Dependence of the in-plane stress of Mg2ZnCdO4 (C2/m) on the biaxial strain in the (100) plane

Calculations with CHGNet 0.3.0, performed in the chgnet package, are used to find the biaxial strain in the (100) plane at which Mg2ZnCdO4 (C2/m) has an in-plane stress of −4.40 GPa, allowing a deviation of 0.40 GPa. Calculations are available only at the settings -2, -1, +1 and +2 %.

A first calculation at −1 % gives a value of −1.91 GPa. The value so far is too high. Since more stretching needs more tensile stress, the next run used −2 %, which gave −4.31 GPa. That result is within the tolerance, and the search is complete after two runs.